This memo reports a search among 16 crystals that contain molybdenum for one with a mean nearest-neighbour distance of 2.48 Å, to within 0.03 Å. Candidates are calculated one after another with PBEsol using VASP. For guidance, the table gives the already known mean atomic mass of every candidate.

| candidate | mean atomic mass (u) |
|---|---|
| Ti2Mo2Si3Ge (Pm) | 55.56 |
| K2TiMoO6 (P4/mmm) | 31.80 |
| NbMo3O8 (C222) | 42.40 |
| TiIr4Mo (F-43m) | 152.12 |
| Ni8WMo (P4/m) | 74.93 |
| NbPt6Mo (P-6m2) | 169.92 |
| WMoS3O (Imma) | 65.33 |
| TaMo5N6 (C2/m) | 62.06 |
| TaMo3As4 (P-6m2) | 96.06 |
| W2Mo3N5 (P-6m2) | 72.56 |
| TaWMoP3 (P-6) | 92.28 |
| NbMoCN (R3m) | 53.72 |
| PtRh2Mo (Pmm2) | 124.21 |
| NbMoSiC (R3m) | 57.24 |
| Mo2N (P-31m) | 68.64 |
| HfMoO4 (P2_1/c) | 56.41 |

Among crystals that contain molybdenum, a higher mean atomic mass has mostly gone with a larger mean nearest-neighbour distance in earlier results, and the search uses this as a guide.

The first candidate is PtRh2Mo, and its mean nearest-neighbour distance comes out as 2.67 Å.

That is too high, so a crystal with a lower mean atomic mass is next: TaWMoP3, with a mean atomic mass of 92.28 u. It gives 2.46 Å.

Target of 2.48 Å met. This crystal is the one the search was after.